We ask at which shear strain between [001] and [110] the band gap of Ca4Bi2O (I4/mmm) reaches 0.79 eV, within 0.01 eV. We answer this with EV93 calculations in VASP. Structural relaxation preceded these calculations and used HSE06. Calculations are available only at 0, +2.25, +4.5 and +6.75 %.

Our first run uses 0 % and returns 0.89 eV.

Starting from the end of the range gives a value that exceeds the target. All remaining settings lie on one side. The next choice is +2.25 %, giving 0.86 eV.

Fitting a straight line to the last two points gives roughly +7.5 %. The nearest setting we can use is +6.75 %. It returns 0.72 eV.

A linear estimate places the target near +4.5 %. The closest available setting is +4.5 %. The run gives 0.79 eV.

The search is complete after four runs, as this result lies within the tolerance.